Screening mercury-doped crystals for a set change in volume per atom

We have 16 mercury-doped crystals and want one with a change in volume per atom of 2.60 %, give or take 0.10 %. Each candidate gets its own r2SCAN+D3(BJ) calculation in the unnamed plane-wave code. The table below shows the distance to the site's neighbours of every candidate, taken from earlier calculations.

```
candidate    crystal structure                      defect  mean distance to neighbours (Å)
GaInCuAgSe4                I-4  Hg-doped, cell of 32 atoms                            2.650
ZnS                     P6_3mc  Hg-doped, cell of 48 atoms                            2.497
InAs               zinc blende  Hg-doped, cell of 32 atoms                            2.623
AlGa3O6                     R3  Hg-doped, cell of 40 atoms                            2.227
Ga3InCu4O8                P2/m  Hg-doped, cell of 32 atoms                            2.151
Ga2In2As3P                 R3m  Hg-doped, cell of 32 atoms                            2.567
Al4As3P                   Amm2  Hg-doped, cell of 64 atoms                            2.575
GaInP2                     R3m  Hg-doped, cell of 28 atoms                            2.499
BP                    wurtzite  Hg-doped, cell of 72 atoms                            2.309
MgInAg2F7                 Imma  Hg-doped, cell of 44 atoms                            2.313
Ag2BiO3                     Pc  Hg-doped, cell of 24 atoms                            2.031
CdS                   wurtzite  Hg-doped, cell of 36 atoms                            2.555
InSe                  P6_3/mmc  Hg-doped, cell of 32 atoms                            2.704
CdAg5Sn2                  Pmm2  Hg-doped, cell of 32 atoms                            3.037
GaInO3                P6_3/mmc  Hg-doped, cell of 40 atoms                            2.274
ZnCdSi2As4                 I-4  Hg-doped, cell of 64 atoms                            2.617
```

The search draws on a trend in earlier results for mercury-doped crystals. Those with a larger distance to the site's neighbours mostly show a smaller change in volume per atom.

The first candidate is Hg-doped CdAg5Sn2, and its change in volume per atom comes out at 0.30 %. Too low. We turn to Hg-doped CdS, whose distance to the site's neighbours is smaller at 2.555 Å, and obtain 0.14 %. The value for Hg-doped CdS moves the wrong way. Other factors besides the distance to the site's neighbours are at work, so we keep searching. To raise the value, we try Hg-doped Ag2BiO3, with a distance to the site's neighbours of 2.031 Å, which is smaller. It returns 2.53 %. This crystal fits the target, and the search finishes after three runs.